# Screening crystals of the CsCl type that contain gold for a target density of states near the Fermi level

My aim is a crystal among 8 crystals of the CsCl type that contain gold with a density of states near the Fermi level of 0.476 states/eV per atom, give or take 0.010 states/eV per atom. I run WC calculations in FLEUR for one candidate after another. For the structures I used geometries previously relaxed with PBEsol.

The mean atomic mass of each candidate is already known and is listed below.

| candidate | mean atomic mass (u) |
|---|---|
| ZnAu | 131 |
| BeAu | 103 |
| LiAu | 102 |
| AuW | 190 |
| LuAu | 186 |
| MgAu | 111 |
| InAu | 156 |
| YAu | 143 |

Earlier results for crystals of the CsCl type that contain gold show that those with a higher mean atomic mass mostly have a higher density of states near the Fermi level, and I used this to guide my choice.

The first candidate is ZnAu, with a density of states near the Fermi level of 0.233 states/eV per atom.

The value is too low. So the next pick is InAu, whose mean atomic mass is higher, at 156 u. It gives 0.439 states/eV per atom.

Since the result is too low, I moved to LuAu, whose mean atomic mass is higher at 186 u. The result is 0.479 states/eV per atom.

That result, 0.479 states/eV per atom for LuAu, is close enough to 0.476 states/eV per atom, and the search ends here after three runs.